# Screening crystals of two elements by density

Which of 9 crystals of two elements had a density of 1.74 g/cm³, within 0.10 g/cm³? We calculated one candidate after another with PBE in the unnamed plane-wave code.

For guidance, the mean atomic mass was already available for every candidate, as listed.

| candidate | structure | mean atomic mass (u) |
|---|---|---|
| B3As | P1 | 27 |
| Na4F3 | P-43m | 21 |
| Sc4Mo | Im-3m | 55 |
| WB12 | Fm-3m | 24 |
| Al6W | P4/mmm | 49 |
| KF | P-1 | 29 |
| PtS2 | Cmmm | 86 |
| RbRu2 | CdI2 type | 96 |
| Be4Se3 | F-43m | 39 |

Earlier results for crystals of two elements showed that those with a higher mean atomic mass mostly had a higher density, and this guided the choice.

First, RbRu2 was calculated and gave 5.87 g/cm³. The value exceeded the target, so we moved to a lower mean atomic mass and took KF (29 u), which gave 2.79 g/cm³. The result was above the target, so Na4F3 came next, at a lower mean atomic mass of 21 u. It gave 1.69 g/cm³. That matched the target of 1.74 g/cm³, so the search stopped after three runs.